Consider 13 films with (010) faces that contain phosphorus. Using PBEsol in Quantum ESPRESSO 7.5, we calculate the ionisation energy candidate by candidate until one reaches 5.26 eV within 0.02 eV. Earlier calculations give the band gap of each candidate, as listed in the table below.

| candidate | crystal structure | film | band gap (eV) |
|---|---|---|---|
| Ga3SbAsP(010) | Imm2 | 4.1 Å | 0.8 |
| Ga4InP5(010) | Cm | 7.8 Å | 1.2 |
| Al2GaAs2P(010) | Imm2 | 17.8 Å | 0.9 |
| Ga2In3AsP4(010) | Imm2 | 4.1 Å | 1.2 |
| AlGa2InP4(010) | Cm | 3.9 Å | 1.9 |
| GaInAsP(010) | Pm | 6.1 Å | 0.6 |
| AlGa3As2P2(010) | Cm | 9.8 Å | 0.8 |
| Al4GaAsP4(010) | Cm | 7.8 Å | 1.2 |
| AlGa2AsP2(010) | Imm2 | 3.9 Å | 1.8 |
| Al3SbAsP(010) | Cm | 6.1 Å | 0.1 |
| Ga5As3P2(010) | Cm | 5.9 Å | 0.2 |
| AlGa2In2P5(010) | Cm | 4.0 Å | 1.9 |
| Ga3AsP2(010) | Imm2 | 17.5 Å | 0.8 |

Earlier results for films with (010) faces that contain phosphorus show that those with a larger band gap mostly have a higher ionisation energy, and we use this to guide the choice among the candidates.

First we calculate AlGa2InP4(010) and obtain an ionisation energy of 5.80 eV.

The value lies above the target, so the next candidate should have a smaller band gap. We take Ga3SbAsP(010), with 0.8 eV, and obtain 4.76 eV.

The value lies below the target, so the next candidate should have a larger band gap. We take AlGa2AsP2(010), with 1.8 eV, and obtain 5.49 eV.

This is too high, so we turn to a crystal with a smaller band gap: Ga4InP5(010), whose band gap is 1.2 eV. It gives 5.34 eV.

A straight line through the last two results puts the target at a band gap of about 0.9 eV. Of the candidates left, Al2GaAs2P(010) comes nearest with 0.9 eV, and it gives 5.26 eV.

With this result the search ends, since the crystal matches the target of 5.26 eV.